Calculations with PBEsol in the unnamed code are used to find at which biaxial strain in the plane normal to [001] the volume per atom of HfSi2 (Cmcm) equals 16.9 Å³, within 0.1 Å³. Calculations are available only at -4.98, -4.33, -3.92, -3.18, -1.39, 0, +2.12 and +4.68 %.

At -4.98 %, the first calculation gives 14.8 Å³. The value found up to this point is too low. Stretching a crystal usually gives it more volume, so the search moves to -3.92 %, where the result is 15.1 Å³. A linear estimate from the two latest runs gives about +2.44 %. Running at +2.12 %, the closest available setting, yields 16.3 Å³. By a linear estimate from the last two runs, the target lies at about +5.14 %. The closest setting that can be used is +4.68 %, and it gives 16.9 Å³. The target is reached within the tolerance, and the search finishes here.

The runs are listed here in the order in which they were made.

```
strain (%),volume per atom (Å³)
-4.98,14.8
-3.92,15.1
2.12,16.3
4.68,16.9
```